Here the pressure is varied until the lattice thermal conductivity at 300 K of VFeSb (half-Heusler) lies within 0.30 W/(m K) of 24.10 W/(m K). Every run uses PBEsol and the program VASP. It should be borne in mind that the computations are limited to 0, 2, 4, 6 and 8 GPa.

Starting at 4 GPa, the result is 27.40 W/(m K). We are above the target, but with only one point we cannot say which way to move. A run at 8 GPa gives 30.65 W/(m K). Drawing a straight line through the two most recent results, we expect the target near -0.1 GPa. We therefore run at 0 GPa, the closest setting to hand, and obtain 24.00 W/(m K). This meets the target of 24.10 W/(m K) within the tolerance, and the search ends after three runs.